### Search among crystals of space group R3m for a target minimum direct gap

Target: a minimum direct gap of 1.40 eV, within 0.09 eV. Candidates: 10 crystals of space group R3m. Each is calculated in turn with r2SCAN in the unnamed plane-wave code. Known mean atomic masses of the candidates:

```
candidate    mean atomic mass (u)
Ga3AlN4                        37
Cd4HgTe3Se2                   119
Zn2CdHgS4                      72
ScZnTlO4                       54
AlGaIn2As4                     78
GaAlN2                         31
Al2Ga2Sb3As                    79
Ga2AsP                         61
ScAgSeS                        66
ZnAlSbTe                       85
```

Earlier results cover crystals of space group R3m. Within this group, the minimum direct gap is mostly smaller when the mean atomic mass is higher. This trend guides the next choice. The first candidate is Al2Ga2Sb3As. Its minimum direct gap comes out as 0.69 eV. The value lies below the target. So the next candidate should have a lower mean atomic mass. Ga2AsP is chosen, at 61 u. Its result is 1.46 eV. This crystal matches the target of 1.40 eV. The search is complete after two runs.